Among 12 crystals that contain cadmium, the one with a Debye temperature of 447.6 K, within 9.0 K, was sought. The Debye temperature was calculated for one candidate at a time at the MACE-MPA-0 level with MACE 0.3.16. Values of the mean atomic mass, available for all candidates beforehand, are collected below.

```
candidate              mean atomic mass (u)
ZnBe3Cd2Te3Se3 (P31m)                 78.08
CdCu2SnSe3S (Cm)                      78.40
MgSc2Al2CdO8 (Pm)                     29.18
Mg2CdHg3O6 (C2/m)                     71.57
MnCdCoSi (P4mm)                       63.59
CdIrO3 (Cmcm)                         70.53
Mg2ZnCdO4 (P4mm)                      36.30
Ca3CdC4O12 (P-1)                      23.63
Cd3PbTe4 (Pm-3m)                     131.85
MgCdO2 (Pm)                           42.18
CdGeP2 (I-42d)                        61.75
MgZnCd2SO3 (Pm)                       49.32
```

Earlier results for crystals that contain cadmium show that those with a higher mean atomic mass mostly have a lower Debye temperature. This trend was used to guide the choice of candidates.

A value of 339.7 K was obtained for the first candidate, MgCdO2.

The result lay below the target. Accordingly, a candidate with a lower mean atomic mass was selected, namely MgSc2Al2CdO8 (29.18 u), which gave 534.2 K.

Fitting a straight line to the last two results pointed to a mean atomic mass of about 34.97 u. Next was Mg2ZnCdO4, with 36.30 u, the nearest available. Result: 443.7 K.

Agreement within the tolerance was thereby obtained, and the search among the crystals was ended after three runs.